The question was at which number of layers the minimum direct gap of GaSe (P-6m2) reached 1.27 eV, within 0.05 eV. It was answered with PBE+D3(BJ) calculations in GPAW. Runs were available for 1, 2, 3 and 4 layers, and only for these.

The search began at 2 layers, which gave 1.55 eV. The first value exceeded the target, and a second run at 4 layers was needed to find the direction. It gave 1.12 eV. The target was enclosed by the runs at 2 layers and 4 layers. The next run, at 3 layers, lay between them and gave 1.27 eV. This lay close enough to 1.27 eV, and the search was ended after three runs.

The following table records every run in the order it was made.

```
layers  minimum direct gap (eV)
2                          1.55
4                          1.12
3                          1.27
```